Searching crystals that contain tin for a given Debye temperature

We want to find, among 14 crystals that contain tin, a crystal with a Debye temperature of 368 K, allowing 10 K either way. The Debye temperature is calculated one candidate after another with PET-MAD-S 1.6+D3(BJ) in UPET.

From earlier calculations we have the volume per atom for each candidate. These values are shown below.

```
candidate	volume per atom (Å³)
Sn3N4 (P31c)	16.84
TiSnS4 (I-4)	25.66
GeSnTe4 (I-4)	34.98
Cs2SnF6 (Fm-3m)	20.82
CsSnI3 (cubic perovskite)	47.00
ZrHfSn2S8 (C2/m)	23.11
Zr3HfSn4S16 (P2/m)	23.23
TiSnO3 (P4mm)	13.06
HfSnS4 (Imma)	22.89
SiSn2PbO8 (Cmmm)	11.27
Si2Ge2SnC (P3m1)	19.19
CsRbSnF6 (P3m1)	17.70
CsSnCl3 (cubic perovskite)	33.94
Mg2Sn (antifluorite)	25.12
```

For crystals that contain tin, earlier results indicate that volume per atom and Debye temperature mostly run against each other. A larger volume per atom tends to mean a smaller value of Debye temperature, and we let this steer the search.

1. Beginning with Mg2Sn, we find 341 K.
2. That falls short, so we pick a candidate with a smaller volume per atom, namely HfSnS4 (22.89 Å³), which yields 275 K.
3. The step to HfSnS4 went against the rule of thumb and away from the target. The volume per atom alone does not settle the matter, so we go on. We are below the target and therefore move to a smaller volume per atom. For TiSnO3, at 13.06 Å³, we find 374 K.

We have therefore found the crystal we were looking for, after three runs in total.